This search concerns YSc2N3 (P-3m1): which strain along [1-100] under uniaxial stress gives a transverse strain of -0.30 %, within 0.03 %? Each run is a PBE calculation in GPAW 26.7.0. The settings available for the runs are -1.6, -0.8, +0.8 and +1.6 %, and no others.

Run one is at +0.8 %. It gives -0.16 %. The value so far is too high. Since a crystal that is stretched in one direction usually shrinks across it, we move to +1.6 %, which gives -0.31 %. The value lies within the tolerance of the target, so no further runs are needed. Interpolated between the results, the setting for exactly -0.30 % is about +1.547 %.